Among 11 crystals of three elements, one with a Young's modulus of 102.7 GPa (tolerance 4.0 GPa) is wanted. Candidates are calculated singly with MACE-MPA-0+D3(BJ) in MACE. The table lists the volume per atom of each candidate, taken from earlier calculations.

```
candidate         volume per atom (Å³)
In3SbP2 (Cc)                    28.287
SiGeO4 (F-43m)                  19.063
CuAgCl2 (P4/mmm)                18.887
Ga3In5Se8 (P3m1)                28.064
Cs2RbI3 (I4/mmm)                53.327
Hg5Te3Se2 (Cm)                  33.059
ScTiO3 (Pmn2_1)                  9.739
Zn2BrN (Pnma)                   18.066
Al5InP6 (P31m)                  21.102
ZrIN (Pmmn)                     23.759
Al8AsP7 (Cm)                    20.416
```

The choice of candidate follows a trend seen in earlier results for crystals of three elements: a larger volume per atom mostly comes with a lower Young's modulus.

First, ZrIN is calculated, giving a Young's modulus of 81.9 GPa.

Since the value is too low, we choose Al8AsP7, whose volume per atom is smaller at 20.416 Å³. The result is 112.7 GPa.

A straight line through the last two results puts the target at a volume per atom of about 21.501 Å³. Of the remaining candidates, Al5InP6 comes nearest (21.102 Å³) and gives 104.8 GPa.

With this result, the sought crystal is found and the search is complete.